The question is at which pressure the lattice parameter b of In2Co (Fddd) reaches 9.342 Å, within 0.020 Å. I answered it with r2SCAN+rVV10 calculations in the unnamed code. The only settings I can do runs at are 0, 2.5, 5, 7.5 and 10 GPa.

At 0 GPa the first calculation gives 9.429 Å. At this point the value is too high. Since pressure usually shortens the lattice parameters, I moved to 5 GPa, which gave 9.257 Å.

Linearly, the last two runs point to about 2.5 GPa. I used 2.5 GPa, the nearest available setting, which comes out at 9.337 Å. This is close enough to 9.342 Å, so no further runs were needed.